### What pressure gives TiMnO3 (R3c) the band gap we are after

To find the pressure at which TiMnO3 (R3c) has a band gap of 1.342 eV (within 0.007 eV), I did a series of TPSS runs with Quantum ESPRESSO. The crystal structures themselves come from an earlier relaxation with r2SCAN. Bear in mind that the only settings available for runs are 0, 2, 4 and 8 GPa.

A first calculation at 0 GPa came out at 1.482 eV.
The first run used a setting at one end of the range, and its result was too high. That leaves only the settings on one side, so I tried 4 GPa next, which gave 1.411 eV.
A straight line through the last two runs reaches the target at about 7.9 GPa. The nearest available setting is 8 GPa, which gave 1.346 eV.
That falls within the tolerance, so no further runs were needed.

In case it's useful, here is the full set of runs, in the order they were done.

```
pressure (GPa),band gap (eV)
0,1.482
4,1.411
8,1.346
```